Goal for ZrSeS (single layer): find the biaxial strain in its plane that gives a film height of 2.997 Å, to within 0.005 Å. Runs are done in UPET 0.3.1 at the PET-OMat-S level. We can set up runs at 0, +1, +2 and +3 % and at no other setting.

Starting at 0 %, the calculation gives 3.036 Å. With the first run at the end of the range and the result too high, the search can only go one way. +1 % comes next and gives 3.000 Å. Target reached, and the search ends after two runs.